# Biaxial strain in the (0001) plane as a control on the mean nearest-neighbour distance of Zn4HgSe2S3 (Cm)

At which biaxial strain in the (0001) plane would the mean nearest-neighbour distance of Zn4HgSe2S3 (Cm) come to 2.3958 Å, within 0.0010 Å? We answered this with Stillinger-Weber runs in LAMMPS 22 Jul 2025. The available runs covered -2, -1, 0, +1 and +2 % and no other settings.

Starting at -2 %, we obtained 2.3896 Å. The value was too low. Since stretching a crystal usually moves its atoms apart, the next run used 0 %, which gave 2.4010 Å.

Following a straight line through the previous two runs to about -0.9 %, we ran at the nearest setting, -1 %, and obtained 2.3953 Å. It was within the tolerance, so the search stopped there.